**Tuning the band gap of Si (diamond) by biaxial strain in the (001) plane**

Using G0W0@PBE in VASP 6.6.1, we looked for the biaxial strain in the (001) plane at which the band gap of Si (diamond) comes to 0.97 eV, allowing a deviation of 0.01 eV. We took structures that had already been relaxed with r2SCAN. Calculations are available only at -2.4, -1.6, -0.8 and 0 %, so the answer is limited to these settings.

Starting at 0 %, we obtain 1.06 eV.
With the first run at an extreme setting giving too high a value, there was only one way to go, and -1.6 % was run next, giving 0.88 eV.
The last two runs, joined by a straight line, suggest roughly -0.80 %, and the nearest setting we could use, -0.8 %, yields 0.97 eV.
This is within the tolerance, which ends the search after three runs.